## Adjustment of pressure toward a set Debye temperature for ZrN (rock salt)

This search sought the pressure giving ZrN (rock salt) a Debye temperature of 685 K, within 1 K. All runs used PBEsol with Quantum ESPRESSO 7.5. Runs were possible only at 0, 2.5, 5 and 10 GPa.

At 0 GPa, the first run gave 672 K.

Since the opening run sat at the edge of the available settings and came out too low, only one direction was left to search. 5 GPa followed and returned 685 K. The result fell inside the tolerance, so no further runs were made. The search took two runs.